# Finding the right thickness of a film with (110) faces for a target band gap of KCl (CsCl type)

The question here: at what thickness of a film with (110) faces does the band gap of KCl (CsCl type) reach 4.248 eV, within 0.006 eV? We answer it with PBE+D4 calculations in VASP. The crystal structures had been relaxed beforehand, using PBE. Calculations can be done at 8.1, 10.8, 13.6 and 16.3 Å and at no other settings.

At 8.1 Å, the first result is 4.132 eV.

We started at the edge of the range and landed too low. From here the search can only go one way, so we try 13.6 Å. This gives 4.233 eV.

Still short of the target, so we push on to 16.3 Å, which gives 4.249 eV.

This is within the tolerance, and no further runs are needed.